### Tuning the transverse strain of AlCu (P-1) by strain along [001] under uniaxial stress

The target is a transverse strain of −0.476 % for AlCu (P-1), with a tolerance of 0.050 %. The setting varied is strain along [001] under uniaxial stress, and each point is calculated with PBE in SIESTA. Only -2, -1, +1 and +2 % can be used as settings for the runs.

Starting from +1 % gives −0.249 %. The search moves to +2 %, because the value is too high and a crystal that is stretched in one direction usually shrinks across it. The result there is −0.490 %. This meets the target within the tolerance, which ends the search.